**Matching the Fermi velocity of HfTiN2 (P4/mmm) to a target by changing the biaxial strain in the (100) plane**

We search for the biaxial strain in the (100) plane that brings the Fermi velocity of HfTiN2 (P4/mmm) to 7.56 ×10⁵ m/s ± 0.01 ×10⁵ m/s. All runs use WC in FLEUR. Relaxation of the structures was done earlier with PBEsol, not with the method used here. Only the settings -1, -0.5, 0, +0.5 and +1 % can be used.

First run: 0 %, giving 7.65 ×10⁵ m/s.

The value is above the target. To find the direction, we run at +0.5 % and get 7.56 ×10⁵ m/s.

The result meets the target of 7.56 ×10⁵ m/s within the tolerance. The search ends after two runs.